At which biaxial strain in the (010) plane does the mean nearest-neighbour distance of Ni5PtSi4Ge2 (Pm) reach 2.3639 Å, within 0.0030 Å? We answer this with PBEsol calculations in VASP. The choice of settings is limited to -1.5, 0, +1.5 and +3 %.

We start at +3 % and obtain 2.3728 Å. The value so far is too high. Since stretching a crystal usually moves its atoms apart, the next run uses 0 %. It gives 2.3465 Å. A straight line through the last two points hits the target at about +2.0 %. At +1.5 %, the closest available, we obtain 2.3648 Å. This falls within the tolerance. The search is complete after three runs.